Screening gold-doped crystals for a chosen value of change in volume per atom

This entry records a search among 11 gold-doped crystals for a change in volume per atom of -1.0 %, within 0.1 %. I run r2SCAN in VASP for one candidate at a time. From earlier calculations I already have the distance to the site's neighbours for every candidate, listed below.

| candidate | crystal structure | defect | mean distance to neighbours (Å) |
|---|---|---|---|
| CdAs2 | I4_122 | Au-doped, cell of 24 atoms | 2.608 |
| LaPd2As2 | I4/mmm | Au-doped, cell of 25 atoms | 2.639 |
| TiPt3 | P6_3/mmc | Au-doped, cell of 32 atoms | 2.797 |
| Sn2Pb4Te5Se | P3m1 | Au-doped, cell of 36 atoms | 3.129 |
| Al4CuPt3 | R3 | Au-doped, cell of 32 atoms | 2.653 |
| Y3Pd4 | R-3 | Au-doped, cell of 28 atoms | 2.980 |
| SnO2 | P4_2/mnm | Au-doped, cell of 24 atoms | 2.078 |
| TiPtSi | half-Heusler | Au-doped, cell of 24 atoms | 2.588 |
| HgZnTe2 | R3m | Au-doped, cell of 28 atoms | 2.731 |
| Co3IrSi4 | R3 | Au-doped, cell of 32 atoms | 2.634 |
| PdAs2 | Pa-3 | Au-doped, cell of 24 atoms | 2.583 |

I rely on a trend seen in earlier results for gold-doped crystals: those with a larger distance to the site's neighbours mostly have a smaller change in volume per atom.

I start with Au-doped Al4CuPt3, which gives 1.1 %.

That is too high, so I take a crystal with a larger distance to the site's neighbours: Au-doped Sn2Pb4Te5Se, with 3.129 Å. It gives -1.0 %.

I stopped here, since this crystal fits the target of -1.0 %.